We seek, among 8 crystals of space group Cc that contain sulfur, a crystal whose Debye temperature equals 205.4 K to within 3.0 K. Each candidate is computed in turn with PET-MAD-S 1.6 in UPET 0.3.1. From earlier calculations, the volume per atom of every candidate is already known and is given in the following table.

```
candidate  volume per atom (Å³)
GaCuTeS                  22.659
BaSeS                    31.768
AlGaS3                   21.898
InAuS3                   24.169
NaHgAsS3                 23.733
AlAuS3                   20.455
Ga2TeSeS                 27.413
MgCd2TeS2                27.387
```

For crystals of space group Cc that contain sulfur, earlier results show that a larger volume per atom mostly goes with a lower Debye temperature. This trend guides the choice of the next candidate.

Starting with NaHgAsS3 yields 192.1 K. Since the value is too low, AlGaS3 is tried next, having a smaller volume per atom of 21.898 Å³. It yields 346.5 K. Since the value is too high, GaCuTeS is tried next, having a larger volume per atom of 22.659 Å³. It yields 275.4 K. Combining the completed calculations with the search criterion places the volume per atom of the sought crystal between 22.659 Å³ and 23.733 Å³. None of the untested candidates lies within this window. Among the crystals computed so far, NaHgAsS3 came closest, with 192.1 K.